The task is to find, among 12 crystals with the zinc-blende structure, a crystal whose band gap lies within 0.070 eV of 2.396 eV. Candidates are calculated one after the other with PBEsol0 in PySCF. Structural relaxation had been done earlier, with r2SCAN.

For every candidate, the mean atomic mass is known in advance. The values are as follows.

```
candidate  mean atomic mass (u)
GaN                       41.87
SiSn                      73.40
CuCl                      49.50
CuBr                      71.72
HfC                       95.25
SiGe                      50.36
AlN                       20.49
TiC                       29.94
InP                       72.90
CuI                       95.22
SnC                       65.36
HgTe                     164.09
```

Since earlier results for crystals with the zinc-blende structure show that those with a higher mean atomic mass mostly have a smaller band gap, the mean atomic mass of each candidate offered a guide to where its band gap would lie. The first candidate is SiSn, and its band gap comes out as 1.731 eV. With the value too low, a candidate with a lower mean atomic mass follows. CuCl, whose mean atomic mass is 49.50 u, gives 2.355 eV. This crystal is the one that was looked for, and the search ends after two runs.